Our aim was to identify, among 10 crystals of space group Pmm2, a crystal with a minimum direct gap of 0.763 eV to within 0.080 eV. Each candidate's minimum direct gap was calculated in turn with LDA in Quantum ESPRESSO. Earlier calculations have already given the volume per atom for every candidate, and these values are collected in the following table.

```
candidate	volume per atom (Å³)
ScNbPb2O6	13.21
Ta2O5	11.91
MgPbSeS	28.99
Si4Ge3Sn	22.05
Al6Sb2As3P	23.82
BaSrHfTiO6	12.90
NbAlPb2O6	11.87
AlGa3SbP3	21.51
Zr3TiO8	10.49
Be3HgSe2S2	17.42
```

Since earlier work on crystals of space group Pmm2 found that a larger volume per atom usually accompanies a smaller minimum direct gap, the candidates were chosen with this in mind.

The first candidate was Be3HgSe2S2, whose minimum direct gap came out as 1.478 eV. Since the value lay above the target, the next candidate was Si4Ge3Sn, which has a larger volume per atom of 22.05 Å³, and its calculation returned 0.283 eV. From a linear estimate based on the last two results we expected the target near a volume per atom of 20.19 Å³, so we took AlGa3SbP3, the closest remaining candidate at 21.51 Å³, and obtained 0.727 eV. That matches the target of 0.763 eV, and the search was complete.